For Sc2GaN3 (Immm), the goal is a volume per atom of 11.182 Å³ within 0.010 Å³, and PET-OMat-S calculations in UPET are used to find the strain along [100] under uniaxial stress that achieves it. Because the runs could be performed only at 0, +1.2, +2.4 and +3.6 %, the search for the wanted value is restricted to these settings.

We begin at 0 %, which yields 11.030 Å³.

The value so far was too low. Because stretching a crystal usually gives it more volume, the next run used +2.4 %, which gave 11.181 Å³.

This lies within the tolerance, so the search ends here.